Which of 12 crystals of space group R3m that contain phosphorus has a lattice thermal conductivity at 300 K of 19.6 W/(m K), within 1.0 W/(m K)? We calculate the lattice thermal conductivity at 300 K for one candidate at a time, using PET-MAD-S 1.6 in UPET. Each candidate comes with a known mean atomic mass, as listed here.

\begin{tabular}{lr}
\hline
candidate & mean atomic mass (u) \\
\hline
Ga7Sb2As4P & 76 \\
GaIn6P7 & 70 \\
Ga5As3P2 & 64 \\
Al5SbAsP3 & 42 \\
AlIn3As2P2 & 73 \\
Al4AsP3 & 34 \\
Al2GaIn2P5 & 51 \\
Al3B2As3P2 & 39 \\
Al2GaInP4 & 45 \\
InSiP & 58 \\
Al5As3P2 & 42 \\
In5As3P2 & 86 \\
\hline
\end{tabular}

A trend from earlier results guides the choice. Among crystals of space group R3m that contain phosphorus, those whose mean atomic mass is higher mostly have a lattice thermal conductivity at 300 K that is lower.

The search opens with Al2GaIn2P5, whose lattice thermal conductivity at 300 K turns out to be 31.3 W/(m K). Too high. To bring the value down, we move to a higher mean atomic mass. The next candidate is Ga5As3P2 with 64 u, and it gives 30.0 W/(m K). The value is above the target. We therefore choose Ga7Sb2As4P, which has a higher mean atomic mass of 76 u, and obtain 19.0 W/(m K). That is close enough to 19.6 W/(m K), and the search ends with this crystal.